Among 13 films that contain oxygen, we looked for one with an ionisation energy of 5.400 eV, within 0.200 eV. The ionisation energy was calculated with PBE in GPAW, candidate by candidate. The mean nearest-neighbour distance of every candidate was already known from earlier calculations. Here they are.

| candidate | crystal structure | film | mean nearest-neighbour distance (Å) |
|---|---|---|---|
| K2O(0001) | P-3 | 18.1 Å | 2.62 |
| YBiO3(11-20) | P3m1 | 3.8 Å | 2.15 |
| NbAlO4(010) | Cmmm | 6.6 Å | 1.89 |
| GeSnO4(100) | I-4m2 | 7.8 Å | 1.91 |
| KNa2AuO2(001) | Pnnm | 7.9 Å | 2.21 |
| SnSiO4(010) | Cmmm | 13.0 Å | 1.87 |
| CdSnO3(001) | Pnma | 8.3 Å | 2.11 |
| V2Sn3O10(001) | – | 8 Å, V at the surface | 1.92 |
| Mg2ZnO3(001) | Immm | 13.6 Å | 2.08 |
| Na2TaNbO6(11-20) | R-3 | 11.1 Å | 1.97 |
| ZrGeO4(100) | Cmmm | 9.9 Å | 1.92 |
| SrTiO3(100) | I4/mcm | 11.1 Å | 2.01 |
| TiO2(001) | C2/m | 6.3 Å | 1.87 |

For films that contain oxygen, earlier data linked mean nearest-neighbour distance and ionisation energy. A larger mean nearest-neighbour distance mostly came with a lower ionisation energy. That guided which candidate we tried.

We started with CdSnO3(001). It gave 6.604 eV. Too high. The next candidate needed a larger mean nearest-neighbour distance. KNa2AuO2(001) had 2.21 Å and gave 2.987 eV. Fitting a straight line to the last two results gave a mean nearest-neighbour distance of about 2.14 Å. The next run was on YBiO3(11-20), with 2.15 Å. The value was 5.396 eV. That result lay within the tolerance. This was the crystal looked for, found after three runs.